For TiTaSi3Ge (C2), we look for the pressure at which the lattice parameter b equals 8.2039 Å to within 0.0060 Å. Each run uses PBEsol in VASP. Only the settings 0, 1.5, 3, 4.5 and 6 GPa can be computed, and the search is restricted to them.

A first run at 0 GPa yields 8.3234 Å. The current result is too high, and pressure usually shortens the lattice parameters. The search accordingly continues with 3 GPa and obtains 8.2621 Å.

A linear estimate from the last two runs puts the target near 5.8 GPa. We run at 6 GPa, the closest available setting, and obtain 8.2068 Å. This is within the tolerance, so the search stops here.

Table of runs to date, in the order performed:

| pressure (GPa) | b (Å) |
|---|---|
| 0 | 8.3234 |
| 3 | 8.2621 |
| 6 | 8.2068 |